**Searching among films that contain sulfur for a crystal with a prescribed surface energy**

Which of 11 films that contain sulfur has a surface energy of 0.70 J/m², to within 0.01 J/m²? To answer this, the surface energy is calculated candidate by candidate with LDA, using SIESTA 5.4.2. The table below gives, for each candidate, the mean nearest-neighbour distance obtained in earlier calculations.

```
candidate,crystal structure,film,mean nearest-neighbour distance (Å)
Zn2SeS(11-20),R3m,5.9 Å,2.3038
BaNiS2(001),P4/nmm,8.8 Å,2.4717
TiS(11-20),WC type,8.1 Å,2.3946
Al2S3(10-10),R-3c,5.2 Å,2.1976
Ge2TeS(11-20),R3m,10.0 Å,2.5256
SnS(010),Pnma,8.0 Å,2.5854
CdHgS2(11-20),R3m,8.3 Å,2.4593
MgZnSeS(11-20),P3m1,12.1 Å,2.3714
Li2S(11-20),P6_3/mmc,3.9 Å,2.3271
CdS(110),zinc blende,10.3 Å,2.4656
PbS(001),rock salt,14.7 Å,2.8337
```

In earlier results for films that contain sulfur, those with a larger mean nearest-neighbour distance have mostly shown a lower surface energy, and the selection of candidates relies on this. The calculation for MgZnSeS(11-20), the first candidate, yields 0.52 J/m². This is too low, so the next candidate should have a smaller mean nearest-neighbour distance. We choose Zn2SeS(11-20), whose mean nearest-neighbour distance is 2.3038 Å, and obtain 0.70 J/m². With this value inside the tolerance, the crystal sought has been found, and the search ends after two runs.